Let me now determine at which thickness of a film with (010) faces the density of states near the Fermi level of WP2 (C2/m) equals 0.45 states/eV per atom to within 0.01 states/eV per atom. I calculate it with optB88-vdW, running CP2K 2026.2. I should add that the structures themselves were relaxed earlier with r2SCAN, not with the method used for these values. Keep in mind that the only settings I am able to compute are 4.7, 6.3, 7.9 and 9.4 Å.

I begin at 7.9 Å, which gives 0.52 states/eV per atom. The value is too high. With only one run I cannot yet tell in which direction to move, so I make a second run at 6.3 Å, which gives 0.58 states/eV per atom.

The direction was wrong, so I turn round and go to 9.4 Å. This gives 0.45 states/eV per atom. This is near enough to 0.45 states/eV per atom, and the search is finished.